The target is a maximum zone-centre phonon frequency without LO shift of 642 cm⁻¹ for ZrO2 (I4_1/amd), within 4 cm⁻¹. To find the biaxial strain in the (001) plane that gives it, runs with r2SCAN in the unnamed plane-wave code were made. Only the following settings are available for the runs: -1, 0, +1 and +2 %.

The search begins at 0 %, which gives 619 cm⁻¹. Too low so far. A single run cannot show the direction, so the next run is at -1 %, which gives 642 cm⁻¹. That is close enough to 642 cm⁻¹, so the search stops after two runs.